### Searching crystals that contain zinc for a target band gap

Candidates: 15 crystals that contain zinc. Wanted: a band gap of 3.676 eV, tolerance 0.100 eV. The band gap is computed candidate by candidate with revTPSS in VASP. Before these calculations, the geometries were relaxed with r2SCAN.

The table lists the mean atomic mass of all candidates, known beforehand.

```
candidate        structure  mean atomic mass (u)
MgZn3Si2Ge2O12          P1                  30.7
MgZn2                 C2/c                  51.7
Mg5ZnO6               P2/m                  23.6
Zn2AlIn3O8            R-3m                  45.0
ZnNiS4              P2_1/c                  42.1
Sr3ZnO4               Cmmm                  49.0
MgZn2             P6_3/mmc                  51.7
Mg2Zn3O5              Imm2                  32.5
Zn3SiGe2N6            C2/m                  37.8
ZnCd5O6               P2/m                  60.3
ZnPtTeSe            P4/mmm                 116.8
ZnS                 P6_3mc                  48.7
MgZn5O6               C222                  37.3
La2Zn6SiPb3          P-6m2                 110.0
ZnSnAsP         I2_12_12_1                  72.5
```

Known trend for crystals that contain zinc: as mean atomic mass rises, band gap mostly falls. The choice of candidates follows this.

Candidate 1 is Zn2AlIn3O8. The calculated band gap is 1.691 eV.

The value is too low, so the search moves to a lower mean atomic mass. Mg5ZnO6 has 23.6 u, and its result is 3.717 eV.

This crystal fits. The search is complete after two runs.